At which share of Ga replaced by Al does the maximum zone-centre vibration frequency of GaAs (wurtzite) come to 254.0 cm⁻¹, within 5.0 cm⁻¹? This is determined here with PBE calculations carried out in the unnamed plane-wave code. The calculations are possible at the settings 0, 16.7, 66.7, 83.3 and 100 % and at no others.

Starting at 16.7 %, the calculation returns 334.8 cm⁻¹. The value lies above the target. Since one run alone does not indicate the direction to take, a second calculation is done at 66.7 %, which gives 345.4 cm⁻¹.

Since the last step led away from the target, the setting is moved to the opposite side, to 0 %, and gives 253.3 cm⁻¹. With this result the target of 254.0 cm⁻¹ is met within the tolerance, and the search ends. If the results are interpolated, the setting for exactly 254.0 cm⁻¹ comes out at roughly 0.1 %.